The aim is to identify, among 8 crystals of space group R-3, one with a Young's modulus of 188 GPa within 8 GPa. The candidates are calculated one after the other with PET-OMat-S in UPET. Earlier calculations provide the volume per atom for every candidate. These values are collected in the following table.

| candidate | volume per atom (Å³) |
|---|---|
| La2CrAlO6 | 11.7 |
| La2AlFeO6 | 11.5 |
| La3Ni2 | 25.5 |
| Li2TaSbO6 | 10.8 |
| MgHfSe3 | 24.3 |
| Li2TaAsO6 | 9.9 |
| HfPdO3 | 12.8 |
| Li2TaPO6 | 9.1 |

Earlier results for crystals of space group R-3 show that those with a larger volume per atom mostly have a lower Young's modulus. This is used to guide the choice of candidates.

1. The search begins with La3Ni2, and its Young's modulus is found to be 19 GPa.
2. A crystal with a smaller volume per atom is needed because the last value is too low. The choice falls on HfPdO3 (volume per atom 12.8 Å³), which gives 126 GPa.
3. This result is too low, so a crystal with a smaller volume per atom is taken next: Li2TaPO6, with a volume per atom of 9.1 Å³. It gives 307 GPa.
4. A straight line through the last two points meets the target at a volume per atom of about 11.5 Å³. The candidate nearest to this among those left is La2AlFeO6 (11.5 Å³), which gives 188 GPa.

With this, the crystal that was sought has been found.